Which of 12 crystals of four elements has a longitudinal speed of sound of 4.717 km/s, within 0.100 km/s? We answer this by calculating the longitudinal speed of sound with SevenNet-l3i5+D3(BJ) in SevenNet, one candidate after the other.

Each candidate's mean atomic mass is known in advance. The values are:

| candidate | mean atomic mass (u) |
|---|---|
| Ga5SbAs2P2 (Imm2) | 68.22 |
| AlGaIn2O6 (Cm) | 42.23 |
| ZrHf2Si3O12 (P1) | 40.25 |
| AlGa2InO6 (P-3m1) | 37.72 |
| BaSrZr2O6 (Pmm2) | 50.34 |
| Ba3HfSn2O9 (P-3m1) | 64.79 |
| Y3AlGa2N6 (Cm) | 43.10 |
| Na2HfZnO4 (C2/m) | 44.23 |
| Ba2ZrSnO6 (P4/mmm) | 58.06 |
| NaLiAl2O4 (C2/m) | 18.49 |
| Ba2HfTiSe6 (Fm-3m) | 97.48 |
| TiSnPb2O6 (P4mm) | 67.70 |

In earlier results for crystals of four elements, the longitudinal speed of sound has mostly been lower where the mean atomic mass is higher, so the mean atomic mass serves as a guide for picking candidates.

Our first calculation, for NaLiAl2O4, gives a longitudinal speed of sound of 8.866 km/s. Too high, so we choose a higher mean atomic mass. The next candidate is Ga5SbAs2P2 (68.22 u), which gives 4.632 km/s. Since this matches 4.717 km/s within the tolerance, the search ends with this crystal.